This search covers 14 crystals that contain platinum. The goal is a formation energy of -0.336 eV/atom within 0.050 eV/atom, and candidates are calculated one after another using PBE in the unnamed code.

The table below lists the volume per atom of each candidate, taken from earlier calculations.

```
candidate,structure,volume per atom (Å³)
Li2Pd2PtSN8,C2/m,10.9
ZnCdPt2,P4/mmm,16.0
CsKPtBr3Cl3,R3m,33.3
MnCoNiPt,P4/mmm,12.6
Fe2NiPt,C2/m,12.8
Cu5Pt3,P-6m2,14.2
FeCuPt2F12,P-1,13.8
Pt8Si5Ge3,Pm,16.0
Fe4Co3Pt,P4/mmm,12.2
Mn2Fe2Ni5Pt,P4mm,12.2
Ni3PtSi2Ge2,Amm2,13.4
Mn3Fe4Pt,P4/mmm,12.1
PtSi,rock salt,16.1
Mg2PdPt,C2/m,16.6
```

For crystals that contain platinum, previous results indicate that the formation energy mostly falls as the volume per atom rises: a larger volume per atom tends to mean a lower formation energy. The choice of candidate follows this trend.

1. The first candidate is FeCuPt2F12, and its formation energy comes out at -1.547 eV/atom.
2. Since the value is too low, the next choice is Li2Pd2PtSN8, whose volume per atom of 10.9 Å³ is smaller. It yields 0.795 eV/atom.
3. Too high. We move to a crystal with a larger volume per atom, namely Ni3PtSi2Ge2 (13.4 Å³), which gives -0.330 eV/atom.

This is close enough to the target, and the search among the candidates ends here after three runs.